Calculations with PBEsol in VASP 6.6.1 are used to find at which biaxial strain in the (001) plane the mean nearest-neighbour distance of CoNiSiGe (P2_1) comes to 2.3247 Å, within 0.0020 Å. Runs are possible only at -2, -1, 0, +1 and +2 %.

The first run, at 0 %, gives 2.3347 Å.

The last result is too high, and stretching a crystal usually moves its atoms apart. The next setting is -1 %. It yields 2.3241 Å.

This is within the tolerance, so the search ends.

An interpolation between runs puts the exact value of 2.3247 Å at about -0.94 %.